Using UPET with PET-OMat-S, runs at several settings were made to find the pressure at which the lattice parameter c of TaGa3 (I4/mmm) is 8.7056 Å, within 0.0100 Å. Only the settings 0, 3, 6 and 9 GPa were available for the runs.

The first run, at 0 GPa, gives 8.7843 Å. It is known that pressure usually shortens the lattice parameters. As the current value was too high, this pointed towards 6 GPa, and that run returned 8.6431 Å. According to a straight line through the last two points, the target lies at about 3.3 GPa. The nearest setting that can be used is 3 GPa, which gives 8.7101 Å. As this falls within the allowed deviation from 8.7056 Å, the search stopped here, having taken three runs in total.